Which of 10 crystals that contain oxygen has a band gap of 2.140 eV, within 0.300 eV? The band gap is calculated with HSE12s in VASP 6.6.1, one candidate at a time. Structure relaxation was done separately, with r2SCAN.

For guidance, here is the known mean atomic mass of each candidate:

| candidate | structure | mean atomic mass (u) |
|---|---|---|
| Fe2O3 | R-3c | 32 |
| ZrO | P-62m | 54 |
| Al2CuAgO4 | P-6m2 | 36 |
| HfNbO4 | P-42_1m | 56 |
| LaAlO3 | R-3c | 43 |
| La2ScAlO6 | R-3 | 45 |
| WSiO4 | I4_1md | 46 |
| Zr2N2O | I4/mmm | 45 |
| SnPbO3 | R-3 | 75 |
| LiBO2 | I-42d | 12 |

Among crystals that contain oxygen, those with a higher mean atomic mass mostly have a smaller band gap. We use this trend to choose the next candidate.

We start with Zr2N2O, which gives 2.831 eV. Above target. We move to a higher mean atomic mass and calculate WSiO4, at 46 u. This gives 2.087 eV. This crystal meets the target. No further candidates are needed.